### Finding a crystal with a wanted band gap among crystals that contain nitrogen

The task is to find which of 12 crystals that contain nitrogen comes to a band gap of 2.6 eV, allowing 0.1 eV. The candidates are calculated with LDA in GPAW 26.7.0, one at a time. The crystal structures used here had been relaxed beforehand with a different method, r2SCAN. For every candidate, the mean atomic mass is already available, as shown below.

| candidate | mean atomic mass (u) |
|---|---|
| AlBN2 (P-4m2) | 16.45 |
| ZrHfCN (R3m) | 73.93 |
| AlGa7N8 (Cm) | 39.19 |
| TaW2N3 (R32) | 98.44 |
| Ga2AsN (R3m) | 57.09 |
| TaNb3P2N2 (Pm) | 68.70 |
| ZnAl2SnN4 (Pm) | 36.76 |
| YSc2N3 (C2/m) | 36.81 |
| SiGe2Sn3N8 (Pm) | 45.82 |
| AlGaIn4N6 (P3) | 53.34 |
| KAuC2N2 (R-3) | 48.02 |
| Sc3Al2InN6 (Amm2) | 32.31 |

Among crystals that contain nitrogen, the band gap has mostly been found to decrease as the mean atomic mass becomes higher in earlier results, so this helped decide which candidate to try next.

For the first candidate, SiGe2Sn3N8, the calculated band gap is 1.0 eV. Since the result is below the target, a crystal with a lower mean atomic mass is chosen next. This is AlBN2, whose mean atomic mass is 16.45 u, and it gives 2.6 eV. This result is close enough to the target of 2.6 eV, so the search ends with this crystal after two runs.